Here is a search problem. Which of these 8 crystals that contain palladium has a maximum zone-centre phonon frequency without LO shift of 224.9 cm⁻¹ to within 4.0 cm⁻¹? We answer it with SevenNet 0.13.0 at the SevenNet-0 level, one candidate after another. Each candidate's mean atomic mass is known in advance and listed here.

| candidate | structure | mean atomic mass (u) |
|---|---|---|
| Hf3Pd2Si3 | Cmcm | 104.1 |
| Ag6AuPd | P4/mmm | 118.8 |
| PdPtPI | P3m1 | 114.8 |
| Co5Pd | R32 | 66.8 |
| In2Pd | R3m | 112.0 |
| InAuPd | P6_3/mmc | 139.4 |
| Ni2PdPt | Pmmm | 104.7 |
| Ni2PdPt | C2/m | 104.7 |

Earlier results for crystals that contain palladium show that those with a higher mean atomic mass mostly have a lower maximum zone-centre phonon frequency without LO shift. We use this to guide the choice.

We start with In2Pd, which gives 162.9 cm⁻¹.

Since the result is too low, Hf3Pd2Si3 comes next. Its mean atomic mass of 104.1 u is lower. The calculation gives 438.4 cm⁻¹.

Since the result exceeds the target, the next candidate has a higher mean atomic mass. This is Ni2PdPt (Pmmm) (104.7 u), which gives 227.1 cm⁻¹.

This crystal meets the target, and we have found it after three runs.